Tuning the lattice parameter a of Hf4CN3 (I4/mmm) by pressure

Runs with PBEsol in VASP search for the pressure that brings the lattice parameter a of Hf4CN3 (I4/mmm) to 4.475 Å, within 0.004 Å. The available settings are 0, 4, 8, 12 and 16 GPa, and nothing in between can be run.

The first run, at 0 GPa, gives 4.516 Å.

Current value: too high. It is known that pressure usually shortens the lattice parameters. Accordingly, 4 GPa comes next and gives 4.496 Å.

From the last two runs, a linear estimate gives roughly 8.2 GPa. 8 GPa is the nearest setting on offer, and it yields 4.476 Å.

Here the search ends, since the result is within the tolerance.